### Tuning the lattice parameter c of InGaZnO4 (R3m) by share of Ga replaced by Al

I now ask what share of Ga replaced by Al brings the lattice parameter c of InGaZnO4 (R3m) to 26.0041 Å, allowing a tolerance of 0.0080 Å. To find out, I carried out a series of SevenNet-l3i5 calculations in SevenNet. Calculations are available only at the following settings: 0, 33.3, 66.7 and 100 %.

The first run, at 0 %, gives 26.1689 Å. I began at one end of the range of settings, and the result there was too high. All remaining candidates lie on the opposite side, so the second run uses 33.3 %. It gives 26.0930 Å.

Drawing a straight line through the two most recent points, I expect the target at about 72 %. The nearest setting I can use is 66.7 %, giving 26.0379 Å. A linear estimate from the last two results places the target near 87 %. I therefore ran at 100 %, the closest setting available, which gives 26.0076 Å. This meets the target of 26.0041 Å within the tolerance, which concludes the search.